For ZrSe2 (CdI2 type), a volume per atom of 22.01 Å³ is wanted, with a tolerance of 0.04 Å³. The uniaxial strain along x is changed from run to run, and the volume per atom is calculated each time with PBEsol in the unnamed code. The choice of settings is limited, since a run can be set up only at -2.5, -2, -1.5, -1, -0.5, 0, +0.5, +1, +1.5 and +2.5 %.

The search is started at 0 %, where 22.59 Å³ is obtained. A value that is too high has been obtained. As stretching a crystal usually gives it more volume, the next run is made at -2.5 %. This run yields 22.02 Å³. This is within the tolerance, so the search is complete.